The question addressed by these PBEsol calculations in GPAW is at which pressure the volume per atom of Al2Cu (I4/mcm) equals 13.53 Å³, within a tolerance of 0.05 Å³. Only the settings 0, 3, 6 and 9 GPa were available for the runs.

We start at 0 GPa, where the calculation yields 14.55 Å³. At this point the result is too high. It is known that pressure lowers the volume per atom. This points the search toward 6 GPa, where the value is 13.84 Å³.

A linear estimate from the last two results places the target near 8.6 GPa, so the next run is at 9 GPa, the closest available setting. It yields 13.55 Å³. This meets the target of 13.53 Å³ within the tolerance, so the search stops after three runs.